### A target elastic constant C11 among crystals of space group P3m1

Which of 17 crystals of space group P3m1 has an elastic constant C11 of 351 GPa, within 20 GPa? We calculate the elastic constant C11 for one candidate at a time with PBEsol in VASP. From earlier calculations, we have the following values of volume per atom for the candidates.

| candidate | volume per atom (Å³) |
|---|---|
| Ti3AlN4 | 11.6 |
| AlGa2AsP2 | 21.0 |
| AlBPN | 11.4 |
| ZrNbCN | 11.5 |
| Ga3InSb2As2 | 27.0 |
| MgCdTe2 | 33.8 |
| CuSbS2 | 20.0 |
| ZnHg2S3 | 23.3 |
| In3Sb2P | 31.4 |
| CdAu3Pb | 21.5 |
| MoSiC2 | 11.4 |
| Ag2PbAsI | 26.7 |
| LaYTe3 | 33.6 |
| ScAgS2 | 20.1 |
| Zn5CdTe5S | 27.4 |
| B3PN2 | 7.6 |
| CuAgRu | 13.8 |

Looking at earlier results for crystals of space group P3m1, a larger volume per atom usually comes with a lower elastic constant C11. The search makes use of this. Starting with CuSbS2, the calculation gives 132 GPa. Too low, so a smaller volume per atom is called for. The next choice is AlBPN, at 11.4 Å³, and it yields 369 GPa. It therefore matches the target of 351 GPa, and the search is complete.